Fermi velocity among crystals that contain zirconium

The target is a Fermi velocity of 7.9 ×10⁵ m/s, within 0.2 ×10⁵ m/s, among 8 crystals that contain zirconium. Each candidate is calculated in turn with revPBE, using Quantum ESPRESSO. The table lists the mean nearest-neighbour distance for each candidate, known from earlier calculations.

| candidate | structure | mean nearest-neighbour distance (Å) |
|---|---|---|
| ZrRu | CsCl type | 2.842 |
| Zr3Hf | Cu3Au type | 3.214 |
| ZrC | rock salt | 2.360 |
| ZrN | rock salt | 2.304 |
| Zr3Al | Cu3Au type | 3.112 |
| Zr3Si | Cu3Au type | 3.062 |
| ZrHf | WC type | 3.182 |
| ZrS | rock salt | 2.624 |

For crystals that contain zirconium, earlier results show that the Fermi velocity is mostly lower where the mean nearest-neighbour distance is larger. This rule guides which candidate comes next.

The search opens with ZrRu, whose Fermi velocity comes out as 5.9 ×10⁵ m/s.

Since the result falls short of the target, ZrS follows, its mean nearest-neighbour distance being smaller at 2.624 Å. The result is 7.8 ×10⁵ m/s.

This is the crystal the search was looking for, found after two runs.